# The Debye temperature of crystals that contain chlorine: locating a target value

Calculations with PBE in the unnamed code are used to search 12 crystals that contain chlorine for one with a Debye temperature of 335.6 K, within 9.0 K. Only one candidate is calculated at a time.

For all candidates, the mean atomic mass is known in advance. The values are as follows.

```
candidate,mean atomic mass (u)
Li6MnCl8 (Fm-3m),25.35
SrClF (P4/nmm),47.36
Cs4TiGeCl12 (R-3m),59.86
Ba2SiN2Cl2 (C2/m),57.38
RbCl (rock salt),60.46
In4Br3Cl (Cm),91.81
Cs2MoCl6 (Fm-3m),63.83
NaLiH4Cl2O2 (Cmcm),13.69
BaClF (P4/nmm),63.93
Cs2HfCl6 (Fm-3m),73.00
LiGaAsCl (I2_12_12_1),46.76
Ag2Cl (CdI2 type),83.73
```

For crystals that contain chlorine, earlier results indicate that the Debye temperature is mostly lower where the mean atomic mass is higher. This trend is used in choosing the next candidate. The first candidate chosen is Ba2SiN2Cl2. Its Debye temperature is calculated as 210.4 K. As the result is too low, Li6MnCl8 is taken next, its mean atomic mass of 25.35 u being lower. The calculation gives 333.8 K. Since the target of 335.6 K is met within the tolerance, this crystal is taken as the answer.